**Which pressure brings Ag (fcc) to the target volume per atom?**

Here we search for the pressure at which the volume per atom of Ag (fcc) equals 15.75 Å³ to within 0.06 Å³, using PBEsol in Quantum ESPRESSO 7.5. Calculations are only available at the following settings: 0, 3, 6 and 9 GPa.

To begin with, we calculate at 0 GPa and get 16.66 Å³. With the value too high at this point, the physics helps: pressure lowers the volume per atom. Following that, the next setting is 6 GPa, which gave 15.94 Å³. The last step helped but did not go far enough, so we move on to 9 GPa. The result there is 15.64 Å³. No available setting meets the target. The neighbouring settings 6 GPa and 9 GPa bracket 15.75 Å³, yet both miss the tolerance. Of the two, 9 GPa comes closest at 15.64 Å³, and linear interpolation puts the target at about 7.9 GPa.

To keep things easy to follow, all runs are collected below in the order they were done.

| pressure (GPa) | volume per atom (Å³) |
|---|---|
| 0 | 16.66 |
| 6 | 15.94 |
| 9 | 15.64 |